The task: find the pressure at which MnNiSi (P6_3/mmc) has a volume per atom of 10.58 Å³, to within 0.01 Å³. Each run is an LDA calculation in the unnamed plane-wave code. The choice is limited to 0, 1.5, 3 and 6 GPa, the only settings at which runs can be made.

The search begins at 0 GPa, which gives 10.66 Å³. The value is too high. Since pressure lowers the volume per atom, the next setting to try is 3 GPa, which gives 10.51 Å³. A straight line through the last two runs reaches the target at about 1.6 GPa. The nearest available setting is 1.5 GPa, which gives 10.58 Å³. That is close enough to 10.58 Å³, so we stop.